Which of 12 crystals of space group Pbcn has a maximum zone-centre phonon frequency without LO shift of 437.85 cm⁻¹, within 20.00 cm⁻¹? To answer this, PBE calculations in VASP were run for one candidate at a time.

Values of mean nearest-neighbour distance for all candidates were available from earlier calculations and are tabulated below.

| candidate | mean nearest-neighbour distance (Å) |
|---|---|
| SiO2 | 1.779 |
| MgF2 | 1.990 |
| MgH2 | 1.914 |
| In2O3 | 2.171 |
| GeO2 | 1.897 |
| CdF2 | 2.235 |
| Y2O3 | 2.242 |
| TiO2 | 1.880 |
| ZrO2 | 2.056 |
| Ga2O3 | 1.965 |
| SnO2 | 2.066 |
| ZnF2 | 2.035 |

The choice of candidates followed a trend seen in earlier results for crystals of space group Pbcn: where the mean nearest-neighbour distance was larger, the maximum zone-centre phonon frequency without LO shift was mostly lower. The search began with ZnF2, which gave 476.62 cm⁻¹. The result lay above the target. The next candidate, ZrO2, had a larger mean nearest-neighbour distance (2.056 Å) and gave 742.00 cm⁻¹. The result for ZrO2 moved away from the target, against the rule of thumb, so the mean nearest-neighbour distance was not all that counted. The search continued. Since the value exceeded the target, CdF2 was chosen for its larger mean nearest-neighbour distance of 2.235 Å. Its result was 426.61 cm⁻¹. This was the crystal sought, and the search for 437.85 cm⁻¹ ended after three runs.